The question is which of 13 crystals of space group Pmc2_1 has a longitudinal speed of sound of 4.47 km/s, within 0.07 km/s. The longitudinal speed of sound is calculated with MACE-MPA-0 in MACE, one candidate at a time. The mean atomic mass is already known for every candidate, as listed below.

| candidate | mean atomic mass (u) |
|---|---|
| ScNbP2 | 50.0 |
| NbWSi2 | 83.2 |
| ScTaGa2Pt2 | 125.9 |
| YNbO4 | 41.0 |
| TiTaSi2 | 71.2 |
| VIrSi2 | 74.8 |
| CoIrSi2 | 76.8 |
| LuNbO4 | 55.3 |
| CoPtSi2 | 77.5 |
| MnFeB2 | 33.1 |
| CdCuGeO4 | 44.7 |
| CoPtSiGe | 88.7 |
| ScTaGa2Ni2 | 80.5 |

Among crystals of space group Pmc2_1, a higher mean atomic mass has mostly gone together with a lower longitudinal speed of sound in earlier results, and we can use that to pick candidates. Starting with NbWSi2, the result is 5.69 km/s. The result is above the target, so I moved to a crystal with a higher mean atomic mass, namely ScTaGa2Pt2 (125.9 u). That gives 4.39 km/s. That is too low, so the next candidate should have a lower mean atomic mass: CoPtSiGe, with 88.7 u. It gives 5.15 km/s. Result after three runs: no crystal found. What we computed and the rule behind the search both point to a mean atomic mass between 88.7 u and 125.9 u for the crystal we are after. Every untried candidate falls outside that range. The closest was ScTaGa2Pt2, at 4.39 km/s.